### Finding the thickness of a film with (001) faces at which WMo (P2_1/m) reaches a target mean nearest-neighbour distance

To find the thickness of a film with (001) faces that gives WMo (P2_1/m) a mean nearest-neighbour distance of 2.59 Å (within 0.01 Å), I ran a series of PET-OMAD-S calculations in UPET. Of all the settings one might want, only 5.1, 10.3, 15.4 and 20.5 Å can actually be computed.

I started at 5.1 Å, which gives 2.49 Å. The first run used a setting at one end of the range, and its value came out too low. That leaves only the settings on one side, so the next run uses 15.4 Å. It gives 2.63 Å.

Going between 5.1 Å and 15.4 Å, where the target must lie, the run at 10.3 Å gives 2.59 Å. That counts as a match for the target, and the search is finished after three runs.